For Ta2Mo2O11 (R-3m), the pressure giving a volume per atom of 13.135 Å³, with a tolerance of 0.100 Å³, was searched for. The calculations were carried out at the PBE+D3(BJ) level using VASP. No runs can be carried out except at 0, 2, 4 and 8 GPa.

The starting point was 2 GPa, for which 14.877 Å³ was found. So far the result is too high. It is known that pressure lowers the volume per atom. Accordingly, 8 GPa is chosen as the next setting, and 13.172 Å³ is obtained. This lies within the tolerance, and the search is ended.